**Matching a required surface energy within films that contain caesium**

The aim is to find which of 11 films that contain caesium has a surface energy of 0.20 J/m², to within 0.01 J/m². The surface energy is calculated for one candidate at a time with SevenNet-l3i5 in SevenNet.

For reference, the table below lists the mean nearest-neighbour distance of every candidate from previous calculations.

```
candidate          crystal structure    film  mean nearest-neighbour distance (Å)
Cs2O(11-20)                     R-3m   8.3 Å                                2.646
CsTlI2(10-10)                  P-3m1  18.0 Å                                3.563
CsRbGeF6(110)                  F-43m   9.5 Å                                2.103
Cs3K2AgSb2(11-20)               R-3m   9.3 Å                                3.334
CsC8(10-10)                   P6/mmm   4.3 Å                                1.497
CsIBr2(10-10)                   R-3m  11.1 Å                                2.969
Cs2YAgF6(110)                  Fm-3m   6.6 Å                                2.365
CsNa2Bi(110)                 Heusler   8.6 Å                                3.455
Cs2PtI3Cl3(11-20)                R3m   8.0 Å                                2.736
CsNaAu2(110)                  P4/mmm  11.1 Å                                3.101
Cs3AlF6(110)                   Fm-3m  13.0 Å                                2.178
```

Candidates are picked using a trend seen in earlier results for films that contain caesium, where a larger mean nearest-neighbour distance mostly goes with a lower surface energy.

Cs2YAgF6(110) is tried first and gives 0.22 J/m². Since this lies above the target, the next candidate is Cs2O(11-20), with a larger mean nearest-neighbour distance of 2.646 Å. It gives 0.20 J/m². The search is complete after two runs, as this is the crystal sought.